### Finding the pressure at which Ca2Zn3O5 (Immm) reaches a given lattice parameter a

Ca2Zn3O5 (Immm): which pressure gives a lattice parameter a of 2.962 Å, to within 0.009 Å? Calculations with PBEsol in SIESTA 5.4.2 should answer this. Calculations are limited to the settings 0, 4, 8 and 16 GPa.

Began at 0 GPa and got 3.138 Å. 4 GPa next, because the value is too high and pressure usually shortens the lattice parameters. Result: 3.089 Å. From a linear estimate the target lies at about 14.4 GPa. The run at 16 GPa, as near as is available, gives 2.967 Å. Inside the tolerance, so search finished. Total: three runs.